The volume per atom of HfNbPb2O6 (P4/mmm) should reach 13.63 Å³, within 0.05 Å³. The biaxial strain in the (110) plane needed for this is found from PET-OMAD-S calculations in UPET. Calculations are available only at the following settings: -1.2, 0, +1.2 and +2.4 %.

The search begins at 0 %, with a result of 13.54 Å³. The result is too low, and because stretching a crystal usually gives it more volume, the next setting is +1.2 %. It yields 13.77 Å³. Neither 0 % nor +1.2 % gives a result within the tolerance, although the target of 13.63 Å³ lies between their results and no setting exists between them. The closer of the two is 0 %, with 13.54 Å³. Linear interpolation puts the target near +0.5 %.